At which biaxial strain in the (11-20) plane does the band gap of Al2AsP (R3m) come to 1.08 eV, within 0.01 eV? We determine this with PBEsol in Quantum ESPRESSO. Calculations are possible at 0, +0.5, +1 and +1.5 % and at no intermediate or further settings.

The first run, at 0 %, gives 1.19 eV. A first result above the target at the outermost setting leaves only one direction open. The search therefore turns to +0.5 % and finds 1.15 eV.

A straight line through the last two runs reaches the target at about +1.37 %. The nearest available setting is +1.5 %, and it gives 1.08 eV. The value falls within the tolerance, and the search concludes here.